We're looking among 15 crystals of space group P3m1 for one with a Fermi velocity of 5.876 ×10⁵ m/s, to within 0.200 ×10⁵ m/s. We work through them one by one, using WC in Quantum ESPRESSO 7.5. For the structures, we started from ones relaxed with PBEsol. The table below gives the mean atomic mass for all candidates, known in advance.

```json
[
  {"candidate": "InBSb2", "mean atomic mass (u)": 92},
  {"candidate": "GaCuO2", "mean atomic mass (u)": 41},
  {"candidate": "In2AgAu", "mean atomic mass (u)": 134},
  {"candidate": "CoCuSbAs", "mean atomic mass (u)": 80},
  {"candidate": "CuIrSbAs", "mean atomic mass (u)": 113},
  {"candidate": "AlWCN", "mean atomic mass (u)": 59},
  {"candidate": "NiAuPdSn", "mean atomic mass (u)": 120},
  {"candidate": "HfMoN", "mean atomic mass (u)": 96},
  {"candidate": "AlWAsC", "mean atomic mass (u)": 74},
  {"candidate": "InCuO2", "mean atomic mass (u)": 53},
  {"candidate": "AlWPC", "mean atomic mass (u)": 63},
  {"candidate": "TiMoN", "mean atomic mass (u)": 53},
  {"candidate": "NbMoN", "mean atomic mass (u)": 68},
  {"candidate": "TaMoN", "mean atomic mass (u)": 97},
  {"candidate": "AlWCO", "mean atomic mass (u)": 60}
]
```

In crystals of space group P3m1, the trend from earlier results is that the Fermi velocity is mostly higher where the mean atomic mass is higher. We'll let that guide the choice.

1. First up is In2AgAu: 8.053 ×10⁵ m/s.
2. Since the result is above the target, we pick HfMoN with its lower mean atomic mass of 96 u. That gives 5.831 ×10⁵ m/s.

So this is the crystal we were looking for.